### Biaxial strain in the (100) plane needed for a given volume per atom in In2SiGeO7 (Cm)

We look for the biaxial strain in the (100) plane that brings the volume per atom of In2SiGeO7 (Cm) to 12.99 Å³, within 0.02 Å³, using SevenNet-0 calculations in SevenNet. The accessible settings are limited to -1.6, -0.8, 0, +0.8 and +1.6 %.

At 0 % the first run gives 12.93 Å³. +0.8 % is chosen next, because the value is too low and stretching a crystal usually gives it more volume. It gives 13.03 Å³. No setting meets the target. 0 % and +0.8 % are neighbours whose results bracket 12.99 Å³, but neither lies within the tolerance. The closer is +0.8 %, with 13.03 Å³. A straight line between the two reaches 12.99 Å³ at about +0.48 %.